At which pressure does the volume per atom of SrAl2Si2 (P-3m1) reach 22.7 Å³, within 0.1 Å³? I answer this question with r2SCAN calculations in GPAW. I can only run the calculation at the following settings: 0, 1.5, 3 and 6 GPa.

A run at 6 GPa comes first, and it yields 20.9 Å³.

My result is too low at this point. Since pressure lowers the volume per atom, the next setting should be 3 GPa. It gives 21.7 Å³.

From the last two runs, a straight line suggests about -0.7 GPa. I take 0 GPa, the nearest available setting, which gives 22.7 Å³.

The result is close enough to the target, so I end the search after three runs.

To close, I list the runs described above in the table below, kept in the order in which I ran them.

```
pressure (GPa)  volume per atom (Å³)
6                               20.9
3                               21.7
0                               22.7
```